The task is to find, among 11 crystals that contain silicon, one with a minimum direct gap of 6.542 eV within 0.200 eV. The minimum direct gap is calculated with r2SCAN+D3(BJ) in the unnamed plane-wave code, candidate by candidate. Known mean nearest-neighbour distance of the candidates, from earlier calculations:

```
candidate,structure,mean nearest-neighbour distance (Å)
SiH9C3Cl,P2_1/m,1.22
SiS2,CdI2 type,2.30
SiO2,P6_322,1.61
Zn4SiGe3N8,P1,1.85
MgHfSi2O7,C2,1.70
HfSiS4,I4_1/amd,2.20
SiSe2,CdI2 type,2.46
Lu2Si2O7,P2_1/m,1.71
SiO2,CdI2 type,1.79
ZnAl2SiO6,I4/m,1.78
Y2Si2O7,P2_1/m,1.72
```

Among crystals that contain silicon, a larger mean nearest-neighbour distance has mostly gone with a smaller minimum direct gap in earlier results, and the choice follows this.

Run 1, SiS2: 2.342 eV. This is too low, so next is a crystal with a smaller mean nearest-neighbour distance: MgHfSi2O7, with 1.70 Å. It gives 5.550 eV. A linear estimate from the last two results places the target near a mean nearest-neighbour distance of 1.51 Å. The closest remaining candidate is SiO2 (P6_322), at 1.61 Å, which gives 6.255 eV. Too low. We move to a smaller mean nearest-neighbour distance and take SiH9C3Cl (1.22 Å), which gives 6.473 eV. That matches the target of 6.542 eV, so this crystal is the one sought. The search ends after four runs.